Locating a specified maximum zone-centre phonon frequency without LO shift among crystals that contain barium

The search covers 11 crystals that contain barium and stops at one whose maximum zone-centre phonon frequency without LO shift is 747.3 cm⁻¹, within 30.0 cm⁻¹. Calculations use PBEsol in VASP, one candidate per run.

The following table lists the volume per atom for each candidate, taken from earlier calculations.

```
candidate    structure  volume per atom (Å³)
BaO           P4_2/mnm                26.330
BaLiBi           P-6m2                32.601
BaNa2MgP2O8      P-3m1                12.142
BaTeO3          P2_1/m                18.125
BaMgAg2P2O8      P-3m1                12.354
BaTi2PbO6         Pmm2                12.655
Ba2TaAlO6       P4/mmm                12.832
Ba2NCl            R-3m                26.725
BaPtSi3           I4mm                19.173
BaSrFeH6         F-43m                12.166
BaTaSbO6         F-43m                13.929
```

Earlier results for crystals that contain barium show that those with a larger volume per atom mostly have a lower maximum zone-centre phonon frequency without LO shift. The search uses this to choose the next candidate.

The first run, for BaLiBi, yields a maximum zone-centre phonon frequency without LO shift of 334.0 cm⁻¹.

The result lies below the target. Next is BaO, whose volume per atom of 26.330 Å³ is smaller, and the calculation gives 385.8 cm⁻¹.

The result is too low, so the next candidate has a smaller volume per atom: BaTeO3, with 18.125 Å³. It gives 727.8 cm⁻¹.

The result is close enough to the target, and the search stops at this crystal.